Exercise: finding a target maximum zone-centre phonon frequency without LO shift among crystals of space group P6_3/mmc that contain silicon

Which of 10 crystals of space group P6_3/mmc that contain silicon has a maximum zone-centre phonon frequency without LO shift of 261 cm⁻¹, to within 20 cm⁻¹? The maximum zone-centre phonon frequency without LO shift is calculated for one candidate at a time, with PBEsol in the unnamed plane-wave code. The table below lists the mean nearest-neighbour distance of every candidate, taken from earlier calculations.

```
candidate	mean nearest-neighbour distance (Å)
Zr4SiC3	2.351
Ti4SiC3	2.167
Mg2SiPb	2.947
LiLaSi	2.808
Hf4SiC3	2.320
ZnSiPb	2.888
MgHfSi	2.702
CdCuSi	2.529
Al3SiC2	2.164
MnAl2Si	2.453
```

Earlier results for crystals of space group P6_3/mmc that contain silicon show that those with a larger mean nearest-neighbour distance mostly have a lower maximum zone-centre phonon frequency without LO shift, and we use this to guide the choice.

1. We start with Ti4SiC3. Its maximum zone-centre phonon frequency without LO shift is calculated to be 708 cm⁻¹.
2. The result is above the target, so we move to a crystal with a larger mean nearest-neighbour distance. We choose ZnSiPb (2.888 Å), which gives 182 cm⁻¹.
3. The last two results, joined by a straight line, point to a mean nearest-neighbour distance near 2.780 Å. We therefore try LiLaSi (2.808 Å), the nearest remaining candidate, and obtain 428 cm⁻¹.

After three runs, the search stops without a match. Judging by the results so far and the rule that guided the search, the crystal we want should have a mean nearest-neighbour distance between 2.808 Å and 2.888 Å, but none of the untried candidates falls in that range. The closest result was that of ZnSiPb, at 182 cm⁻¹.